At which isotropic strain does Al2O3 (corundum) attain a band gap of 5.2 eV, within a tolerance of 0.1 eV? Calculations with PBEsol in the unnamed code are used to answer this. The set of admissible settings is restricted to 0, +0.75, +1.5, +2.25 and +3 %.

At +3 %, the starting point, the calculation returns 5.0 eV. At the extreme setting used first, the computed value is too low. The remaining settings lie on a single side, and +1.5 % is taken next. It gives 5.5 eV. From the last two points, a linear estimate puts the target at roughly +2.40 %. Using +2.25 %, the nearest available setting, the calculation gives 5.2 eV. As this lies within the tolerance, the search terminates here.